Selecting from crystals that contain silicon by density

Among 12 crystals that contain silicon, which has a density of 5.990 g/cm³, within 0.200 g/cm³? To find out, we calculated the density of one candidate at a time with PBEsol in VASP.

The following table gives the known mean atomic mass of each candidate.

\begin{tabular}{lrr}
\hline
candidate & structure & mean atomic mass (u) \\
\hline
TaSi2BiO8 & I-4m2 & 47.8 \\
Cr3Si4As2 & C222 & 46.5 \\
La2MnFeSi2 & P-4m2 & 74.1 \\
Ti7PdSi8 & Pm & 41.6 \\
HfTaSi2 & Pmmn & 103.9 \\
ZrTa2SiC2 & P-3m1 & 84.2 \\
PdPt3Si4 & Amm2 & 100.5 \\
Si3GeO8 & C2/m & 23.7 \\
La2Si2O7 & Fd-3m & 40.5 \\
Ti2Co3PtSi2 & Pm & 65.5 \\
Zr2SiGeO8 & C2 & 34.3 \\
ZrHfSi2 & Pmmn & 81.5 \\
\hline
\end{tabular}

Earlier results for crystals that contain silicon show that those with a higher mean atomic mass mostly have a higher density. We use this to guide the choice of candidates.

The first candidate is TaSi2BiO8, whose density comes out as 6.899 g/cm³.

Since the result is too high, we moved to a lower mean atomic mass and calculated La2Si2O7 (40.5 u), obtaining 5.979 g/cm³.

This crystal is the one we were looking for, and the search ends here.